Share of S replaced by Se needed for a given effective electron mass in BiSCl (Pnma)

BiSCl (Pnma): the share of S replaced by Se that gives an effective electron mass of 0.750 mₑ within 0.020 mₑ is sought. Each run uses rev-vdW-DF2 in VASP. The grid of settings is fixed at 0, 25, 50, 75 and 100 %, so every run has to use one of these.

Run 1: 25 %, result 0.443 mₑ. Too low, and the direction is not yet known. Second run at 0 %: 0.764 mₑ. The target is met within tolerance after two runs. No further runs. For exactly 0.750 mₑ, interpolation gives about 1.1 %.